**Matching a target minimum direct gap among crystals that contain zinc**

To find which of 12 crystals that contain zinc came to a minimum direct gap of 1.280 eV, within 0.100 eV, candidates were calculated singly in GPAW 26.7.0 with HSE06@PBE. The geometries used here came from an earlier relaxation with PBEsol.

For all candidates, the mean atomic mass was known beforehand:

| candidate | structure | mean atomic mass (u) |
|---|---|---|
| ZnSiO3 | Cm | 28.29 |
| Zn3CdTeSe3 | Cm | 84.13 |
| ZnSiN2 | R-3m | 30.37 |
| MgZnTeSe | P3m1 | 74.06 |
| Zn2SO | Cm | 44.70 |
| MgZnBeTe3 | P3m1 | 80.25 |
| Na2ZnSnO4 | C222_1 | 36.76 |
| Zn4Te2SeS | Cm | 78.47 |
| Zn3CdSe4 | Cm | 78.05 |
| ZnCd3S4 | Cmmm | 66.36 |
| Zn2Al3GaO8 | Cm | 29.24 |
| Lu2ZnS4 | spinel | 77.65 |

Earlier results for crystals that contain zinc showed that those with a higher mean atomic mass mostly had a smaller minimum direct gap, and this guided the choice of candidates.

The calculation for Na2ZnSnO4, the starting candidate, gave 3.411 eV.

Since the value exceeded the target, the next candidate was Zn4Te2SeS, with a higher mean atomic mass of 78.47 u. Its result was 1.260 eV.

As this crystal met the target of 1.280 eV, it was taken as the result of the search.